We want to find the pressure at which TiCu (P4/nmm) has a lattice parameter a of 3.059 Å, allowing 0.002 Å either way. Each run is a calculation with r2SCAN in the unnamed code. Runs are available at 0, 1.5, 3, 4.5 and 6 GPa and at no other settings.

Our starting point is 0 GPa, which gives 3.101 Å. A value that is too high can be corrected with some basic physics: pressure usually shortens the lattice parameters. So we move to 1.5 GPa. This gives 3.090 Å. A straight line through the last two runs reaches the target at about 5.7 GPa. The nearest available setting is 6 GPa, which gives 3.060 Å. At 6 GPa we get 3.060 Å, which meets the target. The search needed three runs.

To close this part, the following table gathers all the runs in the order they were carried out.

| pressure (GPa) | a (Å) |
|---|---|
| 0 | 3.101 |
| 1.5 | 3.090 |
| 6 | 3.060 |